The task: find the share of Ga replaced by B that gives AlGa2In2Sb5 (C222_1) a Debye temperature of 236 K, within 2 K. We use PET-OMat-S in UPET 0.3.1. Only the settings 25, 50, 75 and 100 % are available for a run, and the search stays within them.

The first run, at 100 %, gives 248 K. The search starts at the end of the available range, but the value there is too high. As a result, every remaining candidate lies on one side, and 75 % comes next. It yields 244 K. The last two runs, joined by a straight line, point to about 25 %. At 25 %, the nearest available setting, we find 227 K. From a straight line through the last two points, the target lies at about 51 %. The nearest setting, 50 %, gives 232 K. The search ends without a setting that fits. The results for the neighbours 50 % and 75 % enclose the target of 236 K, but each misses it by more than the tolerance. The best available choice is 50 %, which gives 232 K, while a straight line between the two points reaches 236 K at about 58 %.

All runs from the steps above appear in the table below, in the sequence in which they take place.

| share replaced (%) | elastic Debye temperature (K) |
|---|---|
| 100 | 248 |
| 75 | 244 |
| 25 | 227 |
| 50 | 232 |